## Which biaxial strain in the (10-10) plane gives Al10WMo (P312) the wanted volume per atom

I want to know at which biaxial strain in the (10-10) plane the volume per atom of Al10WMo (P312) reaches 15.248 Å³, within 0.050 Å³. I answer this with PBE calculations in VASP 6.6.1. The available runs cover -2, -1, 0, +1 and +2 % and nothing in between.

Starting at +2 %, I obtain 15.940 Å³.

With the value too high, I used what is known from physics: stretching a crystal usually gives it more volume. That pointed me to +1 %, and the run gave 15.700 Å³.

From a straight line through the last two runs I expect the target near -0.9 %, so I go to -1 %, the closest available. The result is 15.247 Å³.

That is within the tolerance, so I ended the search here after three runs.